Here I determine the biaxial strain in the (001) plane at which CsCdF3 (cubic perovskite) reaches a volume per atom of 18.883 Å³, within 0.050 Å³, by calculation with PET-OMat-S in UPET. I can only carry out calculations at -1, 0, +1 and +2 % and at no other setting.

I start at 0 %, which gives 18.980 Å³. −1 % is the next setting I try, because the value is too high and stretching a crystal usually gives it more volume. It yields 18.742 Å³. The results for −1 % and 0 % lie on either side of the target of 18.883 Å³, and there is no setting between them. Neither is within the tolerance. The closer one is 0 %, with 18.980 Å³. By linear interpolation the target corresponds to about −0.4 %.